**Locating, among crystals that contain magnesium, a crystal of given formation energy**

Among 12 crystals that contain magnesium, I looked for one with a formation energy of -2.733 eV/atom within 0.100 eV/atom, calculating the formation energy with PBE+U in VASP 6.6.1 for one candidate at a time. I list below the mean atomic mass of each candidate, which is known in advance.

| candidate | mean atomic mass (u) |
|---|---|
| MgZn8NiO10 (Cm) | 38 |
| K2MgVF7 (Imma) | 26 |
| Mg2Co2Ir2O9 (P-3c1) | 46 |
| Rb2MgCoF6 (P4/mmm) | 37 |
| Sr9Gd2Mg2Si10 (C2/m) | 62 |
| MgV7O12 (P1) | 29 |
| Mg3FeCoO6 (R-3c) | 26 |
| Mg2CoSi2O7 (P-42_1m) | 23 |
| Cs4MgCo3F12 (Im-3m) | 48 |
| SrMgCr4O8 (Imm2) | 32 |
| Sr2Gd2Mg9Au7 (P-4m2) | 104 |
| Na4MgMn3F12 (Cmmm) | 25 |

Earlier results for crystals that contain magnesium show that those with a higher mean atomic mass mostly have a higher formation energy. I used this trend to guide the choice of candidates.

My first calculation was for Sr9Gd2Mg2Si10, giving -0.409 eV/atom.

This is too high, so I turned to a crystal with a lower mean atomic mass: Mg2CoSi2O7, whose mean atomic mass is 23 u. It gave -2.754 eV/atom.

This matches the target of -2.733 eV/atom within the tolerance, so the search ended here after two runs.